Which of 12 films with (110) faces that contain antimony has a surface energy of 0.600 J/m², within 0.040 J/m²? We calculate the surface energy with MACE-MPA-0 in MACE 0.3.16, one candidate at a time.

We start from the mean nearest-neighbour distance of each candidate, which earlier calculations have already provided:

\begin{tabular}{lrrr}
\hline
candidate & crystal structure & film & mean nearest-neighbour distance (Å) \\
\hline
DyNiSb(110) & half-Heusler & 4.4 Å & 2.61 \\
SnSb(110) & rock salt & 8.6 Å & 2.94 \\
Al3Sb2P(110) & Cmc2\_1 & 12.5 Å & 2.46 \\
InAu3Sb2(110) & I4/mmm & 11.2 Å & 2.81 \\
Li3Sb(110) & Fm-3m & 4.6 Å & 2.70 \\
TiFeSb(110) & half-Heusler & 6.2 Å & 2.46 \\
BaSrPt2Sb6(110) & Amm2 & 8.0 Å & 2.82 \\
Li2PtSb(110) & F-43m & 18.0 Å & 2.66 \\
GaSb(110) & zinc blende & 17.3 Å & 2.67 \\
MnNiSb(110) & half-Heusler & 4.1 Å & 2.47 \\
VFeSb(110) & half-Heusler & 6.1 Å & 2.43 \\
MnCoSb4(110) & P2/m & 8.6 Å & 2.52 \\
\hline
\end{tabular}

Among films with (110) faces that contain antimony, earlier results suggest that the surface energy is mostly lower when the mean nearest-neighbour distance is larger. The search makes use of this trend.

For TiFeSb(110), the first candidate, the calculated surface energy is 1.457 J/m². The value lies above the target. We therefore choose a crystal with a larger mean nearest-neighbour distance, namely BaSrPt2Sb6(110) (2.82 Å), which gives 0.289 J/m². From a linear estimate, a mean nearest-neighbour distance of about 2.72 Å should hit the target. Of the remaining crystals, Li3Sb(110) is closest at 2.70 Å, and its result is 0.512 J/m². Drawing a straight line through the previous two points, the target should be near a mean nearest-neighbour distance of 2.65 Å. The nearest remaining candidate is Li2PtSb(110), at 2.66 Å, which gives 0.616 J/m². The search ends here, as this crystal matches what we were looking for.